This entry seeks the share of Te replaced by S at which Ga2Tl2Te3Se (Pma2) has a lattice parameter b of 7.7648 Å. A deviation of 0.0200 Å is accepted. The runs use PBEsol in GPAW. Only the settings 0, 33.3, 66.7, 83.3 and 100 % are available for runs.

The search starts at 83.3 %. The value there is 7.8898 Å. The value is too high. One run gives no direction. The second run, at 66.7 %, yields 7.9869 Å. The search went the wrong way. Going to the other side, at 100 %, gives 7.7677 Å. This meets the target. The answer is 100 %, with a value of 7.7677 Å. The search took three runs.